Target: a density of 13.630 g/cm³ for ZrW2 (cubic Laves), within 0.020 g/cm³, reached by adjusting the biaxial strain in the (001) plane. Each run is a PET-MAD-S 1.6 calculation in UPET. Runs are restricted to the settings 0, +0.75, +1.5 and +2.25 %.

A first run at +2.25 % gives 13.309 g/cm³.

The value so far is too low. Since stretching a crystal usually lowers its density, +1.5 % was run next. It gave 13.420 g/cm³.

A straight line through the two latest results meets the target at about +0.08 %. The setting 0 % is taken as nearest and gives 13.641 g/cm³.

With this, the target of 13.630 g/cm³ is matched within the tolerance. The search ends here.

The runs are collected in the following table, in the order in which they were carried out.

| strain (%) | density (g/cm³) |
|---|---|
| 2.25 | 13.309 |
| 1.5 | 13.420 |
| 0 | 13.641 |